The question here is which of 11 films that contain silicon has a work function of 2.79 eV, within 0.03 eV. We calculate the work function for one candidate at a time with PBEsol in the unnamed plane-wave code.

From previous calculations, we already know the mean nearest-neighbour distance of every candidate. They are listed below.

```
candidate        crystal structure                     film  mean nearest-neighbour distance (Å)
TiSi2(100)                    Cmcm                    7.0 Å                                 2.46
Ni4SiGe(010)                Pmn2_1                   10.0 Å                                 2.30
VW2Si6(010)                   C2/m                    4.5 Å                                 2.50
ZrHfSi2(010)                P2_1/c                   13.8 Å                                 2.55
Si5C3(11-20)                  P3m1                    7.9 Å                                 1.84
Ni3PdSi4(001)                    –  11 Å, Pd at the surface                                 2.28
VCoSi(010)                    Pnma                    5.3 Å                                 2.27
CoPtSi2(010)                Pmc2_1                    5.9 Å                                 2.26
Ti3MoSi2C6(100)                 C2                    4.8 Å                                 1.86
YAl2Si2(11-20)               P-3m1                    4.2 Å                                 2.55
HfPtSi(001)                   Pnma                   15.0 Å                                 2.54
```

The choice is guided by a trend seen in earlier results for films that contain silicon: the ones with a larger mean nearest-neighbour distance mostly have a smaller work function.

The first candidate, HfPtSi(001), gives 4.24 eV. The result is above the target, so we move to a larger mean nearest-neighbour distance and try ZrHfSi2(010), at 2.55 Å. It gives 2.78 eV. So this crystal matches within the tolerance, and the search stops here.